Among 13 crystals of space group C2 that contain tellurium, the one with a Debye temperature of 151.43 K, within 4.00 K, is sought. Candidates are calculated one after another with PET-OMat-S, using UPET.

Known values of the mean atomic mass for all candidates are given in the table.

```
candidate      mean atomic mass (u)
CdHg5Te2Se2S2                   133
Cd2HgTeSeS                      111
Cu6TeSCl2                        61
BeCu2GeTe2Se2                    78
AlInCdTe2S2                      82
Mg2Cd2TeSe3                      80
AlIn3Ag4Te8                     114
Al2GaIn5Te8                     107
Al3In5Te8                       105
ZnHg2Te3                        142
CoCu2SnTe4                      102
Cu2B2Te3S                        70
Zn4Hg2Te4SeS                    107
```

Earlier results for crystals of space group C2 that contain tellurium show that a higher mean atomic mass mostly goes with a lower Debye temperature. This tendency guided the choice of candidates.

The first candidate is Cu6TeSCl2, with a calculated Debye temperature of 208.58 K.

The value exceeds the target. The next candidate therefore has a higher mean atomic mass: Mg2Cd2TeSe3, at 80 u, which gives 199.26 K.

Since the result is too high, CoCu2SnTe4 is chosen next for its higher mean atomic mass of 102 u. Its calculated value is 179.33 K.

From the last two results, a linear estimate gives a mean atomic mass of roughly 133 u. The nearest remaining candidate, CdHg5Te2Se2S2, has 133 u and gives 149.61 K.

This crystal is therefore the one sought.